Using MACE with MACE-MPA-0, we search for the pressure at which the lattice parameter b of HfPtTe2Se2 (P2/m) equals 3.8128 Å, allowing 0.0050 Å. Runs can be performed at 0, 1.5, 3 and 6 GPa, but not at any intermediate setting.

We start at 1.5 GPa, which gives 3.8318 Å. So far the value is too high. We know that pressure usually shortens the lattice parameters, so the search continues with 3 GPa and obtains 3.8103 Å.

The result falls within the tolerance, and no further runs are needed. Interpolated between the runs, 3.8128 Å is reached at roughly 2.83 GPa.